The aim is the share of P replaced by As at which BeSiP2 (R3m) has a lattice parameter c of 18.67 Å, within 0.04 Å. Runs with SevenNet-l3i5 in SevenNet are used to find it. The available settings are limited to 0, 25, 75 and 100 %.

A first calculation at 25 % yields 18.16 Å.

Since the value is too low and its trend unknown, the next run goes to 100 % and gives 18.65 Å. The value is close enough to the target, so no further run is needed. The search took two runs.